# Setting the minimum direct gap of WMoTeSe3 (P3m1) by strain along [11-20] under uniaxial stress

Sought here is the strain along [11-20] under uniaxial stress at which WMoTeSe3 (P3m1) attains a minimum direct gap of 0.986 eV, within 0.005 eV, as calculated with rev-vdW-DF2 in Quantum ESPRESSO 7.5. Calculations can only be run at -2.25, -1.5, -0.75 and 0 %.

At 0 %, the first run gives 0.884 eV. A value that is too low, from a first run at an extreme setting, leaves settings on one side only. Next in line was -1.5 %, which gave 0.953 eV. According to a straight line through the last two runs, about -2.22 % should meet the target. The run at -2.25 %, the closest setting, gives 0.986 eV. With this, the search is complete after three runs.